Adjustment of share of Rb replaced by Cs to set the density of Rb3BrO (Pm-3m)

The aim was to find the share of Rb replaced by Cs at which the density of Rb3BrO (Pm-3m) reached 3.501 g/cm³, within 0.030 g/cm³. This was answered with PBE calculations in VASP. The set of settings was fixed in advance at 0, 16.7, 50, 83.3 and 100 %, so runs could be made at these values only.

The first run, at 50 %, gave 3.721 g/cm³. The value was too high. With only one run, the direction was unknown, so a second run followed at 100 %, giving 4.022 g/cm³. The last two runs, joined by a straight line, met the target near 13 %. The next run used 16.7 %, as near as was available, and gave 3.495 g/cm³. That met the target of 3.501 g/cm³ within the tolerance, so the search stopped.